Calculations with PBE in GPAW are used to determine the biaxial strain in its plane at which GaSe (single layer) attains an ionisation energy of 5.79 eV, to within 0.01 eV. Only the settings -1.2, 0, +1.2 and +2.4 % are open to calculation, which means that the value in question has to be located within this fixed set.

At +2.4 %, the starting point, the result is 5.74 eV.

Since the first run used a boundary setting and fell short of the target, there was no choice about the direction in which to proceed. The following run, with +1.2 %, gave 5.78 eV.

The result falls within the tolerance of the target, and the search is complete after two runs.